For AlOs (CsCl type), the share of Os replaced by Ni is sought that gives a volume per atom of 12.8 Å³, with a tolerance of 0.1 Å³. All runs use vdW-DF-C09 in SIESTA. The protocol allows calculations at 0, 25, 50, 75 and 100 % and at no intermediate or further settings.

Run 1, at 75 %, gives 12.4 Å³. Below target, direction unknown. Second run at 100 %: 11.9 Å³.

A straight line through the last two runs reaches the target at about 55 %. The nearest available setting is 50 %, which gives 12.8 Å³. The value is within the tolerance, which ends the search after three runs.